Target minimum direct gap for LiSbO2 (P4mm): a scan over strain along [110] under uniaxial stress

The target is a minimum direct gap of 1.66 eV for LiSbO2 (P4mm), with a tolerance of 0.01 eV. The setting varied is the strain along [110] under uniaxial stress. Each run uses LDA in FLEUR MaX-R8.1. All calculations start from structures that rev-vdW-DF2 had already relaxed. The set of possible settings was limited to -1.6, -0.8, 0, +0.8 and +1.6 %.

The starting point is −1.6 %. It gives 1.80 eV. Since the first setting lies at one end of the range, a result that is too high leaves only one side open. The search moves to 0 %. This run gives 1.75 eV.

The result moved toward the target but fell short. We continue to +1.6 %. This gives 1.66 eV. This value meets the target of 1.66 eV within the tolerance. The search is complete.